Looking for the biaxial strain in the (11-20) plane that gives Ga5InN6 (R3) a density of 5.967 g/cm³ (within 0.010 g/cm³). Using PET-OMat-S in UPET. Settings are limited to -0.8, 0, +0.8 and +1.6 %. Other values cannot be run.

First run at 0 %: 6.103 g/cm³. So far the value is too high. We know that stretching a crystal usually lowers its density. That points to +1.6 %, which gives 5.964 g/cm³. This meets the target of 5.967 g/cm³. Done after two runs. For exactly 5.967 g/cm³, interpolation gives about +1.565 %.